Here we search for the biaxial strain in the (001) plane that brings the volume per atom of ThCu2Sn2 (P4/nmm) to 21.094 Å³, to within 0.030 Å³. Each trial is a calculation with r2SCAN in VASP 6.6.1. Only -2, -1, 0, +1 and +2 % are available as settings for the runs, and any answer must be chosen from among them.

We begin with a first run at 0 %, which gives 20.808 Å³.

Because the current value is too low, we need to push it the other way. Here a basic physical fact helps: stretching a crystal usually gives it more volume. Following it, we choose +2 % and obtain 21.087 Å³.

The result lies within the tolerance, which means the search is finished. Reaching 21.094 Å³ took two runs.